We calculate the electron affinity of 11 films that contain boron one by one with HSE06@PBE in GPAW until one reaches 3.213 eV within 0.080 eV. Before these calculations, the crystal structures are relaxed with PBE.

The table below collects the band gap of every candidate from earlier calculations.

```
candidate         crystal structure                     film  band gap (eV)
AlB2N3(010)                      Cm                    6.6 Å           3.42
B2PN(11-20)                    P3m1                    7.2 Å           1.88
Al3B3AsN5(11-20)                  –   9 Å, As at the surface           2.54
AlGaB2N4(11-20)                P3m1                    4.3 Å           2.76
Al2B5N7(110)                      –   9 Å, Al at the surface           1.39
B2SbAs(11-20)                   R3m                    7.2 Å           1.07
B3SbP2(11-20)                  P3m1                    8.5 Å           0.81
B3AsP2(110)                       –  10 Å, As at the surface           1.29
GaBAs2(11-20)                   R3m                    7.5 Å           1.28
AlBPN(11-20)                   P3m1                    7.9 Å           2.45
BP(110)                 zinc blende                   11.3 Å           1.07
```

Earlier results for films that contain boron show that those with a larger band gap mostly have a smaller electron affinity. This guides the choice of candidates. Our first calculation, for B3SbP2(11-20), gives an electron affinity of 4.378 eV. The result is too high. A larger band gap points to B2PN(11-20), with 1.88 eV, and the calculation gives 3.398 eV. We continue with AlBPN(11-20), whose band gap is larger at 2.45 eV, because the last result is too high. This yields 3.183 eV. The result matches the target within the tolerance, which identifies this crystal as the one sought.